Locating the biaxial strain in the (001) plane at which La (fcc) attains a target in-plane stress

Using VASP at the PBEsol level, we search for the biaxial strain in the (001) plane at which La (fcc) attains an in-plane stress of 1.0 GPa, to within 0.1 GPa. Runs are available exclusively at -2, -1, +1 and +2 %, and no intermediate settings were examined.

Starting at +1 %, we obtain 0.5 GPa.

The present value is too low. Because more stretching needs more tensile stress, the appropriate next setting is +2 %, and this yields 1.0 GPa. The result agrees with 1.0 GPa to within the tolerance, so the search ends here, after two runs in total.